The goal was to identify which of 10 crystals that contain rubidium has a volume per atom of 36.1 Å³ to within 0.9 Å³. For this purpose, the volume per atom was calculated with MS2 in VASP, one candidate after another. For all candidates, the mean atomic mass is available in advance and is summarized below.

| candidate | structure | mean atomic mass (u) |
|---|---|---|
| RbBr | rock salt | 82.69 |
| RbKCl2 | P4/mmm | 48.87 |
| Rb2CdI2Cl2 | I4/mmm | 86.86 |
| RbCl | rock salt | 60.46 |
| RbI | CsCl type | 106.18 |
| RbF | rock salt | 52.23 |
| RbI | rock salt | 106.18 |
| Rb2CdI4 | I4/mmm | 112.99 |
| Rb2Y2S3O | Pm | 57.62 |
| RbNaBeF4 | P6_3 | 27.64 |

Since earlier results for crystals that contain rubidium show that a larger volume per atom is mostly found where the mean atomic mass is higher, the search was directed accordingly.

The initial calculation, for RbF, gives 22.7 Å³. As the value lies below the target, the search continued with Rb2CdI2Cl2, which has a higher mean atomic mass of 86.86 u and gives 36.8 Å³. Its value matches the target of 36.1 Å³ within the tolerance, so this is the crystal that was sought.